Among 11 point defects in crystals that contain carbon, a crystal is sought whose defect formation energy is 4.305 eV, to within 0.200 eV. For this purpose the defect formation energy is calculated candidate by candidate with PBEsol using Quantum ESPRESSO 7.5. The table below lists the outward shift of the neighbours of the candidates, as obtained in earlier calculations.

```
candidate  crystal structure                                               defect  mean outward shift of neighbours (Å)
Si2CN4                  Aea2                    N-on-C antisite, cell of 28 atoms                                -0.066
Si4GeC3                P-43m                  Ge-on-Si antisite, cell of 32 atoms                                 0.075
Zr3CN                    R3c                          N vacancy, cell of 29 atoms                                 0.075
Si3Ge3C2                P3m1  C vacancy (next to 1 Ge and 3 Si), cell of 31 atoms                                -0.273
Si5SnC6                 P31m     C-on-Si antisite (site 2 of 2), cell of 36 atoms                                -0.222
VSiC2                   P3m1            V vacancy (site 1 of 2), cell of 31 atoms                                 0.083
ZrHfCN                   R3m                         Hf vacancy, cell of 27 atoms                                 0.129
Mn6GaInC2              Fm-3m                         Ga vacancy, cell of 39 atoms                                 0.122
Zr2Al4C5                R-3m           C vacancy (next to 5 Al), cell of 32 atoms                                 0.095
SiC                   P6_3mc     Si-on-C antisite (site 2 of 2), cell of 32 atoms                                 0.219
NbMoCN                  P3m1                          C vacancy, cell of 35 atoms                                 0.015
```

Among point defects in crystals that contain carbon, earlier results indicate that the defect formation energy is mostly higher where the outward shift of the neighbours is larger. The candidates are selected with this in mind.

1. The first candidate is the Ge-on-Si antisite in Si4GeC3, for which a defect formation energy of 0.831 eV is obtained.
2. The value is too low. The next candidate is therefore the Si-on-C antisite in SiC, whose outward shift of the neighbours is larger, at 0.219 Å, and for which 4.221 eV is obtained.

This crystal meets the target of 4.305 eV within the tolerance and is thus the one that was sought. The search required two runs.